**Which of the crystals that contain tin meets a target Debye temperature**

Here the question is which of 9 crystals that contain tin reaches a Debye temperature of 228 K, within 10 K. We answer it by calculating one candidate after another with PBE in VASP 6.6.1.

The table below collects the mean nearest-neighbour distance of every candidate, taken from earlier calculations.

\begin{tabular}{lr}
\hline
candidate & mean nearest-neighbour distance (Å) \\
\hline
Sn3N4 (I-43d) & 2.0760 \\
Mg4SiSnO8 (C2/m) & 1.9145 \\
BaSrTiSnO6 (Pmmm) & 2.1711 \\
SnCO4 (Cc) & 1.6035 \\
Sn3TeSe2 (P-3m1) & 3.0603 \\
TiSnPb2O6 (P4mm) & 2.0655 \\
GeSnS2 (R3m) & 2.6809 \\
GeSn (P3m1) & 2.6406 \\
ZrSnTe (P4/nmm) & 3.0218 \\
\hline
\end{tabular}

Earlier results indicate that, within crystals that contain tin, the Debye temperature is mostly lower where the mean nearest-neighbour distance is larger. This trend guides the selection.

1. The first candidate is BaSrTiSnO6, and its Debye temperature is 544 K.
2. The value lies above the target, and Sn3TeSe2, with a larger mean nearest-neighbour distance of 3.0603 Å, comes next. The calculation yields 231 K.

This crystal is the one the search looks for, so the search ends.